# Selecting among crystals that contain tungsten by density

Which of 11 crystals that contain tungsten has a density of 9.9 g/cm³, within 0.4 g/cm³? We answer this by calculating the density of one candidate after another with PBE in CP2K 2026.2. The table below gives the known mean atomic mass for every candidate.

| candidate | mean atomic mass (u) |
|---|---|
| RbWAs2F (P4/mmm) | 87.63 |
| CsLiWO4 (I-4) | 55.38 |
| ZrTi2WN4 (P-3m1) | 53.35 |
| WSiGeO6 (P2) | 42.28 |
| NbW3Si8 (C2/m) | 72.43 |
| Cd3WPb3Sb2O14 (P321) | 70.01 |
| PtW (Pmma) | 189.46 |
| Nb3W2Si3 (P6_3/mcm) | 91.33 |
| Ta2Nb2WGe5 (R-3m) | 109.47 |
| WPb2 (P6_422) | 199.41 |
| NbW (Cmme) | 138.37 |

The choice of candidates follows a trend from earlier results for crystals that contain tungsten: a higher mean atomic mass mostly comes with a higher density.

1. We start with Cd3WPb3Sb2O14, which gives 6.3 g/cm³.
2. This is below the target, so a crystal with a higher mean atomic mass is next: Ta2Nb2WGe5, with 109.47 u. It gives 10.1 g/cm³.

This crystal is therefore the one sought, found after two runs.